# A target elastic constant C11 among crystals that contain antimony

The question is which of 11 crystals that contain antimony has an elastic constant C11 of 79 GPa, within 6 GPa. I calculated the elastic constant C11 with LDA in GPAW 26.7.0, one candidate at a time.

Here is the formation energy for each candidate, taken from earlier calculations:

```
candidate              formation energy (eV/atom)
In3SbAs2 (I-4m2)                          -0.1540
AlGa2SbP2 (I-4m2)                         -0.3245
CaHg2Sb2 (P-3m1)                          -0.3675
In4SbP3 (P-43m)                           -0.1566
SbAsO4 (I4_1/a)                           -1.4685
TiIrSb (half-Heusler)                     -0.8088
Al2SbAs (P-4m2)                           -0.2821
In4SbAs2P (P-42m)                         -0.1605
InSb (zinc blende)                        -0.0942
Al4SbAs2P (P-42m)                         -0.3885
ScSb (rock salt)                          -1.0322
```

What helps here is that, in earlier results for crystals that contain antimony, a higher formation energy has mostly come with a lower elastic constant C11. So the formation energy can guide which one to check.

1. I started with Al4SbAs2P, which gives 109 GPa.
2. Since the result is above the target, I picked a crystal with a higher formation energy, In4SbAs2P with -0.1605 eV/atom, and got 83 GPa.

In4SbAs2P comes out at 83 GPa, which is close enough to 79 GPa. The search took two runs.